Among 11 crystals of the CsCl type, I look for one with an electron–phonon coupling constant of 0.093, allowing 0.020 either way. Each candidate is calculated separately with r2SCAN in the unnamed code. The table shows the Drude plasma energy of the candidates, taken from earlier calculations.

| candidate | Drude plasma energy (eV) |
|---|---|
| MgSc | 4.529 |
| HfOs | 4.004 |
| VW | 7.819 |
| LiMg | 7.282 |
| MgRh | 7.197 |
| TiRu | 4.706 |
| LiAg | 7.731 |
| InPd | 8.023 |
| AlIr | 4.330 |
| CaCd | 6.489 |
| LiPd | 7.166 |

Within crystals of the CsCl type, the earlier data show that a higher Drude plasma energy usually means a larger electron–phonon coupling constant. This guides which crystal I look at next.

1. The first candidate is VW. Its electron–phonon coupling constant comes out as 0.579.
2. Since the value is too high, I choose a crystal with a lower Drude plasma energy, namely HfOs at 4.004 eV. Its result is 0.071.
3. The linear estimate from the last two results is a Drude plasma energy of about 4.169 eV. Among the remaining crystals, AlIr with 4.330 eV is nearest, and its result is 0.098.

AlIr meets the target with 0.098, after three runs.